Calculations with rigid-ion Morse in LAMMPS were made one candidate at a time to find which of 10 crystals that contain magnesium had a maximum zone-centre phonon frequency without LO shift of 910 cm⁻¹, with a tolerance of 9 cm⁻¹.

Previous calculations supplied the mean nearest-neighbour distance of all candidates, which are set out in the following table.

```json
[
  {"candidate": "MgZr2ZnO6 (Cm)", "mean nearest-neighbour distance (Å)": 2.071},
  {"candidate": "Mg4SiSnO8 (P2/m)", "mean nearest-neighbour distance (Å)": 1.932},
  {"candidate": "Mg4SiGeO8 (F-43m)", "mean nearest-neighbour distance (Å)": 1.798},
  {"candidate": "MgZn4O5 (I-4m2)", "mean nearest-neighbour distance (Å)": 1.966},
  {"candidate": "MgZn6O7 (Cm)", "mean nearest-neighbour distance (Å)": 1.964},
  {"candidate": "Li2MgSiO4 (P-3m1)", "mean nearest-neighbour distance (Å)": 1.838},
  {"candidate": "Mg3NiSi2O8 (Pmc2_1)", "mean nearest-neighbour distance (Å)": 1.735},
  {"candidate": "MgSiO3 (R-3)", "mean nearest-neighbour distance (Å)": 1.758},
  {"candidate": "Ba3MgSn4O12 (Pmm2)", "mean nearest-neighbour distance (Å)": 2.155},
  {"candidate": "Mg4SiSnO8 (I-4)", "mean nearest-neighbour distance (Å)": 1.815}
]
```

In choosing among the candidates, use was made of earlier results for crystals that contain magnesium: those with a larger mean nearest-neighbour distance had mostly shown a lower maximum zone-centre phonon frequency without LO shift. The first candidate was Mg4SiSnO8 (I-4), whose maximum zone-centre phonon frequency without LO shift came out at 839 cm⁻¹. The result fell short of the target, and a candidate with a smaller mean nearest-neighbour distance was chosen, MgSiO3 at 1.758 Å. This gave 919 cm⁻¹. This result met the target of 910 cm⁻¹ within the tolerance, so the crystal sought had been identified after two runs.